Question: at what biaxial strain in the (001) plane does the in-plane stress of Co2Ni3Si10 (C2/m) reach −2.05 GPa, within 0.40 GPa? I answered this with PET-OMat-S calculations in UPET 0.3.1. There are no runs outside -2, -1, +1 and +2 %, so intermediate settings cannot be checked.

At +1 % the result is 1.72 GPa. The value so far is too high. Since more stretching needs more tensile stress, the next setting to try is −1 %, which gives −1.94 GPa. That is close enough to −2.05 GPa to be within the tolerance, so no further runs are needed.